Selecting a crystal by mean nearest-neighbour distance among crystals of space group F-43m

MACE-MPA-0 calculations in MACE 0.3.16 are run one candidate at a time to find which of 16 crystals of space group F-43m has a mean nearest-neighbour distance of 2.565 Å, within 0.040 Å. The mean atomic mass of each candidate is already known and is listed below.

| candidate | mean atomic mass (u) |
|---|---|
| ZrInNi4 | 73.5 |
| KSrZrNbO6 | 40.7 |
| MgTi4MnO8 | 28.5 |
| BaSrZnWO6 | 57.0 |
| NiCu2Sn | 76.1 |
| CaMgCr4O8 | 28.6 |
| TaAlAgIr | 127.0 |
| Li2AuBi | 105.0 |
| Mg4TiSiO8 | 21.5 |
| InCoNiCu | 74.0 |
| BaCaYBiO6 | 57.1 |
| TiPd5 | 96.7 |
| Rb8GeSnS8 | 62.9 |
| BaNaCePO6 | 42.7 |
| BaSrTiNbO6 | 46.2 |
| MgAg4Sn | 95.7 |

In earlier results for crystals of space group F-43m, crystals with a higher mean atomic mass mostly show a larger mean nearest-neighbour distance, and the candidates are chosen accordingly.

The first candidate is MgTi4MnO8, with a mean nearest-neighbour distance of 2.018 Å.

InCoNiCu follows, as its mean atomic mass of 74.0 u is higher and the last result was too low. The result is 2.598 Å.

This is within the tolerance of the target, so this crystal is the one sought.